For Pd8SiGe3 (Pmm2), the question is which pressure brings the density to 10.420 g/cm³, within 0.040 g/cm³. Runs with MACE-MPA-0 in MACE settle it. Calculations are available only at the following settings: 0, 4, 8 and 16 GPa.

Starting at 0 GPa, we find 10.017 g/cm³. The value so far is too low. Since pressure raises the density, the next setting lies on the side that corrects this, and it is 8 GPa. It gives 10.498 g/cm³.

Since the target falls between the results at 0 GPa and 8 GPa, we choose 4 GPa, which lies between them, and obtain 10.277 g/cm³. Neither 4 GPa nor 8 GPa gives a result within the tolerance, although the target of 10.420 g/cm³ lies between them and they are neighbours among the available settings. Of the two, 8 GPa is closer, at 10.498 g/cm³. Drawing a straight line between the two results, one reaches the target at about 6.6 GPa.